This section looks for the thickness of a film with (110) faces at which the minimum direct gap of AlP (zinc blende) comes to 1.42 eV (to within 0.04 eV). The calculations use PBE+D3(BJ) in GPAW. The crystal structures had been relaxed beforehand with another method, PBEsol. A run may be requested at 5.8, 9.7, 13.6 and 17.4 Å, but not at any other setting.

We begin at 9.7 Å, which gives 1.29 eV.

That is too low, and one run does not show which way to go, so a second run is made at 13.6 Å. It gives 1.40 eV.

Since this is close enough to 1.42 eV, the search ends at this point.